### Adjusting shear strain between [1-100] and [11-20] to reach a target band gap for SnS2 (P6_3mc)

Using LDA in Quantum ESPRESSO 7.5, I search for the shear strain between [1-100] and [11-20] that gives SnS2 (P6_3mc) a band gap of 1.139 eV, with a tolerance of 0.006 eV. For the structures, I used the result of a relaxation with HSE06+D3 done before these runs. Calculations can be run at 0, +0.75, +1.5 and +2.25 %, but not at values in between or beyond these.

The run at 0 % comes first and gives 1.224 eV. Because the first run, at the end of the range, gave a value that was too high, I could only move in one direction. I chose +0.75 % and obtained 1.180 eV.

A linear estimate from the last two runs puts the target near +1.45 %, so I run at +1.5 %, the closest setting available. It gives 1.141 eV. That is within the tolerance, so the search stops here.